Screening crystals that contain nickel for a given density

Here is how I searched 10 crystals that contain nickel for a density of 7.4 g/cm³, to within 0.1 g/cm³. Each candidate was calculated separately with PBEsol in GPAW. Here are the candidates with their mean atomic mass, which I had beforehand:

```
candidate    structure  mean atomic mass (u)
NiPd5Ge3          Amm2                  89.9
Ga4Ni3            C2/m                  65.0
InNi6Sn          P-6m2                  73.2
NiBiSe           P2_13                 115.5
Ni2SiGe         Pmc2_1                  54.5
CeNi2As2        I4/mmm                  81.5
Al4CoNi2Ir        Pmmm                  59.6
NiCu5            P-6m2                  62.7
NiSiGe        P6_3/mmc                  53.1
Co2Ni2Pt3Ru       P4mm                 115.2
```

The choice was guided by earlier results on crystals that contain nickel: those with a higher mean atomic mass mostly also have a higher density.

The first candidate was Co2Ni2Pt3Ru. Its density is 15.2 g/cm³.

That was too high. I tried NiSiGe next, with a mean atomic mass of 53.1 u, which is lower, and found 6.4 g/cm³.

From a linear estimate based on the last two results, the target should be near a mean atomic mass of 60.2 u. The closest remaining candidate is Al4CoNi2Ir, at 59.6 u, which gave 8.1 g/cm³.

A straight line through the last two results puts the target at a mean atomic mass of about 56.9 u. Of the crystals left, Ni2SiGe comes nearest (54.5 u), and it gave 7.2 g/cm³.

In short, the search is over and nothing matched. The rule behind the search, together with what I have seen so far, puts the wanted mean atomic mass between 54.5 u and 59.6 u. Not one of the candidates left to try lies between those values. Across four runs, the closest I came was Ni2SiGe, at 7.2 g/cm³.